Finding the thickness of a film with (001) faces that gives CsClO4 (F-43m) a target electron affinity

For CsClO4 (F-43m), we search for the thickness of a film with (001) faces that gives an electron affinity of 0.7 eV within 0.1 eV, using PBE+D3 in SIESTA 5.4.2. The calculations start from structures already relaxed with PBE. A run is possible at 4, 8.1, 12.1 and 16.2 Å, and at no setting in between or beyond.

A first run at 12.1 Å returns 1.3 eV. The value lies above the target. A single run cannot tell the direction, so we try 8.1 Å next and obtain 1.2 eV. The result approaches the target but stops short, so we push on to 4 Å and get 0.6 eV. With 0.6 eV at 4 Å, the result lies within the tolerance, and the search ends after three runs.